To find the strain along [0001] under uniaxial stress at which the minimum direct gap of Sc2AlIn2N5 (R3m) comes to 2.41 eV (within 0.01 eV), I did a series of LAK calculations with VASP. The crystal structures were relaxed with PBEsol before these calculations. Only -2.25, -1.5, -0.75 and 0 % are available as settings for these runs.

Starting at 0 %, the calculation gave 2.28 eV.

Because the starting run was at the edge of the settings and fell short, the candidates narrowed to one side. Running -0.75 % gave 2.33 eV.

Drawing a straight line through the last two results puts the target near -1.95 %, so I went to the closest setting, -2.25 %, and got 2.41 eV.

Since that falls inside the tolerance, no further runs were needed. In total it took three runs.